### Screening crystals that contain gallium for a target minimum direct gap

Target: a minimum direct gap of 1.908 eV, within 0.090 eV, among 10 crystals that contain gallium. Each candidate is calculated in turn with PBE0@PBE in GPAW 26.7.0. Structural relaxation preceded these calculations and was done with PBE+D3(BJ). Each candidate's mean atomic mass is already available, as listed below.

| candidate | mean atomic mass (u) |
|---|---|
| AlGa2B3N6 (Amm2) | 23.6 |
| Ga3Te2Se (Cm) | 90.6 |
| GaB5P2N4 (Amm2) | 20.1 |
| Ga2TeSe (P-6m2) | 86.5 |
| GaB3P2N2 (Imm2) | 24.0 |
| Ga2TeSe (P3m1) | 86.5 |
| AlGaIn2N4 (Pmm2) | 47.8 |
| GaS (R-3m) | 50.9 |
| Ga2InSe2S (Cm) | 74.0 |
| GaTeCl (Pnnm) | 77.6 |

In crystals that contain gallium, earlier results link a higher mean atomic mass mostly to a smaller minimum direct gap. This trend guides which candidate comes next. First, AlGaIn2N4 is calculated: 2.333 eV. To lower the result, GaS is chosen for its higher mean atomic mass of 50.9 u. It gives 2.907 eV. Against the rule of thumb, GaS moved the result away from the target. The mean atomic mass is not all that counts, and the search goes on. Since the value exceeds the target, GaTeCl follows, with a higher mean atomic mass (77.6 u) and a result of 3.633 eV. The result for GaTeCl moved away from the target, against the rule of thumb, so the mean atomic mass does not decide alone. The search continues. To lower the result, Ga3Te2Se is chosen for its higher mean atomic mass of 90.6 u. It gives 1.898 eV. This is within tolerance of the target, 1.908 eV, so this crystal is the one sought. The search took four runs.